For CaCN2 (R-3m), which biaxial strain in the (0001) plane gives a volume per atom of 14.23 Å³, within 0.02 Å³? I find out by running WC calculations in SIESTA 5.4.2. I can only run the calculations at -0.75, 0, +0.75 and +1.5 %, so the answer must be picked from these settings.

My first run, at 0 %, gives 14.38 Å³.

With the value too high, I look at what we know: stretching a crystal usually gives it more volume. This points me to −0.75 %, and that run gives 14.23 Å³. That meets the target: at −0.75 %, the result is 14.23 Å³, after two runs in total.